Tuning the transverse strain of Al2Ga2AsP3 (Amm2) through the strain along [010] under uniaxial stress

The aim is to find the strain along [010] under uniaxial stress at which the transverse strain of Al2Ga2AsP3 (Amm2) reaches -0.443 %, within 0.070 %. Calculations with GFN1-xTB in tblite are used to answer this. The choice is limited to -2.4, -1.2, +1.2 and +2.4 %, because runs were possible only at these settings.

The first run, at -2.4 %, gives 0.597 %. Up to this point the value was too high. It is known that a crystal that is stretched in one direction usually shrinks across it, so the search moved to -1.2 % and obtained 0.297 %. The last two runs give a linear estimate of about +1.8 %. The nearest setting to this is +1.2 %, where the result is -0.320 %. The direction was right, but the step was too small. A run further on, at +2.4 %, gives -0.649 %. The search ended without a match. Between the adjacent settings +1.2 % and +2.4 % the result passes -0.443 %, but neither setting is within the tolerance. The best is +1.2 %, with -0.320 %, and a straight line between the two points reaches the target at about +1.6 %.